This search covers 12 crystals of four elements. The goal is a band gap of 5.174 eV within 0.200 eV, and candidates are calculated one after another using SCAN in VASP 6.6.1.

The candidates and their known mean atomic mass are listed below.

| candidate | mean atomic mass (u) |
|---|---|
| GaBPN (P3m1) | 31.4 |
| Si2Ge3Pb2C (Pmm2) | 87.6 |
| YbMg2BiSb (P3m1) | 110.5 |
| Pd2Pt2GeSn (Pmmm) | 132.4 |
| AlGaInP3 (P3m1) | 50.7 |
| KAlSiO4 (P6_3) | 22.6 |
| Sc4Au4GeSn3 (P-43m) | 116.4 |
| Sr2ZrHfO6 (Fm-3m) | 54.1 |
| In3AsPN (Imm2) | 77.4 |
| Ga2InSbAs2 (P3m1) | 87.6 |
| Fe2CoNi4Pt (Pmmm) | 75.1 |
| TiAl2PbO6 (P4/mmm) | 40.5 |

For crystals of four elements, previous results indicate that the band gap mostly falls as the mean atomic mass rises: a higher mean atomic mass tends to mean a smaller band gap. The choice of candidate follows this trend. First up is Pd2Pt2GeSn, with a calculated band gap of 0.000 eV. Too low. We move to a crystal with a lower mean atomic mass, namely GaBPN (31.4 u), which gives 0.767 eV. The result falls short, so we pick KAlSiO4, with a lower mean atomic mass of 22.6 u. Its result is 5.173 eV. This is close enough to the target, and the search among the candidates ends here after three runs.